# Screening crystals that contain indium for a target maximum zone-centre phonon frequency without LO shift

We ask which of 11 crystals that contain indium has a maximum zone-centre phonon frequency without LO shift of 479.4 cm⁻¹, within 30.0 cm⁻¹, and calculate the maximum zone-centre phonon frequency without LO shift one candidate at a time with PET-OMat-S in UPET 0.3.1.

From earlier calculations, the mean nearest-neighbour distance of each candidate is known:

```
candidate   structure  mean nearest-neighbour distance (Å)
In4As2PN           Cm                                2.417
Al2In3BN6        P31m                                1.832
In7As6P            R3                                2.647
AlInTlAs3          Cm                                2.559
GaIn3Sb4        P-43m                                2.781
TiInN2         P4/mmm                                2.230
AlIn4BN6         P3m1                                1.966
Ga6InN7          R-3m                                2.158
InAgSn           P3m1                                2.983
Sc4Al2InN7        R3m                                2.193
Ga3InBBi5         R3m                                2.701
```

The search draws on earlier results for crystals that contain indium, in which the maximum zone-centre phonon frequency without LO shift is mostly lower where the mean nearest-neighbour distance is larger.

We begin with Sc4Al2InN7, which gives 669.5 cm⁻¹. Since the value lies above the target, we choose a larger mean nearest-neighbour distance and calculate In4As2PN (2.417 Å), which gives 462.9 cm⁻¹. This crystal is the one the search looks for, so it ends here.